## Selecting among crystals that contain boron by minimum direct gap

The runs below search 8 crystals that contain boron for one with a minimum direct gap of 0.664 eV, within 0.100 eV. Candidates are taken in turn, and each is calculated with r2SCAN in VASP. The geometries come from an earlier relaxation with r2SCAN+D3(BJ) and were kept as they were for the present calculations. Each candidate's mean atomic mass was already known, and these values are collected below.

```
candidate	mean atomic mass (u)
AlB5N6 (P-62m)	13.76
AlB3N4 (Pmm2)	14.43
B2AsN (Cmm2)	27.64
AlBPN (P-6m2)	20.69
AlB2N3 (R32)	15.10
InB3N4 (Imm2)	25.41
B2PN (Cmm2)	16.65
GaB3N4 (Imm2)	19.77
```

In earlier results for crystals that contain boron, a smaller minimum direct gap mostly appears together with a higher mean atomic mass, and the search used this relation to decide which candidates to calculate.

The search starts with AlBPN, whose minimum direct gap comes out at 1.004 eV. The result is too high. A crystal with a higher mean atomic mass is chosen next, namely InB3N4, with 25.41 u, and the calculation gives 0.767 eV. A linear estimate from the last two results suggests a mean atomic mass of about 27.46 u. Among the crystals not yet calculated, B2AsN is the closest, at 27.64 u, and its result is 0.656 eV. That result matches the target of 0.664 eV, so this crystal is the one that was sought.